One candidate at a time, PBEsol calculations in VASP give the surface energy of 11 films that contain tin, until one reaches 0.477 J/m² within 0.030 J/m². The candidates and their mean nearest-neighbour distances, as found in earlier calculations, are these:

| candidate | crystal structure | film | mean nearest-neighbour distance (Å) |
|---|---|---|---|
| Cs2SnI4Br2(110) | Imm2 | 19.8 Å | 3.0049 |
| SnSiO4(100) | P-42_1m | 8.9 Å | 1.7687 |
| Ru2SnSeS2(010) | Pc | 12.0 Å | 2.3388 |
| Cu2AgSn(100) | Pmmn | 4.4 Å | 2.6646 |
| CoSn(10-10) | P6/mmm | 6.0 Å | 2.5076 |
| Mg2ZnNiSn2(11-20) | R3m | 6.5 Å | 2.5981 |
| In3AuSn(010) | Cm | 3.5 Å | 2.8936 |
| HgSnN2(11-20) | R3m | 3.6 Å | 1.9911 |
| SnSb(100) | I-4m2 | 14.9 Å | 3.0187 |
| AuPdSn6Bi2(001) | P2 | 11.7 Å | 2.7950 |
| InPdSn2(11-20) | P-3m1 | 8.9 Å | 2.7143 |

The choice of candidate follows a pattern seen earlier for films that contain tin. Where the mean nearest-neighbour distance is larger, the surface energy is mostly lower.

First comes Cs2SnI4Br2(110), whose surface energy is 0.057 J/m².

Too low. The next candidate should have a smaller mean nearest-neighbour distance, so we take Mg2ZnNiSn2(11-20) (2.5981 Å). Its result is 0.991 J/m².

The last two results, joined by a straight line, reach the target at a mean nearest-neighbour distance of about 2.8220 Å. Next comes AuPdSn6Bi2(001), the closest left at 2.7950 Å, which gives 0.430 J/m².

Based on a straight line through the last two values, the target lies at a mean nearest-neighbour distance of approximately 2.7785 Å. The closest candidate not yet calculated is InPdSn2(11-20), at 2.7143 Å, and its result is 0.701 J/m².

No crystal meeting the condition was found in four runs. Taken together with the guiding rule, the results narrow the wanted mean nearest-neighbour distance to the interval between 2.7143 Å and 2.7950 Å. The untried candidates all lie outside it, so the search ends. The closest value obtained was 0.430 J/m², for AuPdSn6Bi2(001).